Search over biaxial strain in its plane for a target film height of PbO (single layer)

At which biaxial strain in its plane does the film height of PbO (single layer) come to 2.389 Å, within 0.005 Å? I used PBEsol calculations in the unnamed code to find out. Only the settings 0, +0.75, +1.5 and +3 % are open to calculation here.

My first run was at +3 %, and the result is 2.291 Å. The first run was at an extreme setting and gave a value that was too low. Only settings on one side of it remain, so I continued with +1.5 %, which gives 2.341 Å. A straight line through the two latest runs points to about +0.06 %. The nearest available setting is 0 %, where I obtained 2.389 Å. That result lies close enough to the target of 2.389 Å, and the search stops after three runs.